Which of 14 crystals that contain niobium has an elastic constant C11 of 108.40 GPa, within 10.00 GPa? The elastic constant C11 is calculated with PET-MAD-S 1.6 in UPET 0.3.1, one candidate at a time.

Previous calculations provide the following volume per atom for the candidates.

| candidate | volume per atom (Å³) |
|---|---|
| HfNb4C2N3 (R-3m) | 11.231 |
| HfNb4C2N3 (R3m) | 11.276 |
| Ti3NbAl2N2 (P3m1) | 13.379 |
| TaNb6N7 (R-3m) | 10.827 |
| Nb4WSi5 (R-3m) | 16.586 |
| Nb3W5 (Im-3m) | 16.707 |
| Nb3Se4 (P6_3/m) | 22.109 |
| TaNb3 (Fm-3m) | 18.224 |
| NbSi2C3 (P3m1) | 11.591 |
| TiTa2NbN4 (R3m) | 10.486 |
| NbMoC2 (P4/mmm) | 10.860 |
| Hf2NbVN4 (P-6m2) | 10.543 |
| Nb2SeS (P-6m2) | 16.593 |
| TiNbCN (P4/mmm) | 10.503 |

Previous results on crystals that contain niobium indicate that the elastic constant C11 is mostly lower when the volume per atom is larger. This trend directs the search. For Nb2SeS, the first candidate, the elastic constant C11 is 203.76 GPa. Too high. A crystal with a larger volume per atom is chosen, TaNb3 (18.224 Å³), and gives 137.29 GPa. The result exceeds the target. Next comes Nb3Se4, whose volume per atom is larger at 22.109 Å³. Result: 112.03 GPa. This matches 108.40 GPa within the tolerance. The search ends here.